Search among crystals of space group P-3m1 for a chosen mean nearest-neighbour distance

Which of 10 crystals of space group P-3m1 has a mean nearest-neighbour distance of 2.32 Å, within 0.02 Å? The mean nearest-neighbour distance is calculated for one candidate at a time with r2SCAN in the unnamed code.

Each candidate is listed below with its mean atomic mass, which is already known.

```
candidate   mean atomic mass (u)
CaCd2Sb2                   101.7
Ta4W5                      182.6
InPd                       110.6
TiNbC2                      41.2
W2Mo                       154.5
Nb3Mo3C2N4                  53.9
Zr3C2N                      52.0
ZrHf2C3                     80.7
Hf3SnPb2O9                  80.8
In2AgAu2                   146.3
```

For crystals of space group P-3m1, the mean atomic mass and the mean nearest-neighbour distance mostly rise together. Earlier results show this. The choice of the next candidate follows it.

TiNbC2 is calculated first. It gives 2.24 Å. The result is below the target. The next candidate should have a higher mean atomic mass. Nb3Mo3C2N4, at 53.9 u, gives 2.21 Å. The run for Nb3Mo3C2N4 went the wrong way. The mean atomic mass evidently does not settle the outcome by itself. A higher mean atomic mass should bring the value up. So we try ZrHf2C3, at 80.7 u. The result is 2.33 Å. The crystal meets the target. No further candidates are needed.